Strain along [100] under uniaxial stress and the minimum direct gap of Ga5InAs3P3 (Pm)

The aim is to find the strain along [100] under uniaxial stress at which the minimum direct gap of Ga5InAs3P3 (Pm) reaches 1.56 eV, within 0.01 eV. Calculations with HSE06@PBE in GPAW are used to answer this. For the relaxation of the structures, which was done first, PBEsol was used. Runs can be carried out at -4.5, -3, -1.5 and 0 %, and at no other settings.

For the first run, at 0 %, the value obtained is 1.63 eV. Because the opening run at the extreme end of the range already produced a value above the target, the search could move in one direction only. At -3 % the result was 1.56 eV. The result is close enough to the target value of 1.56 eV, so the search ends after two runs.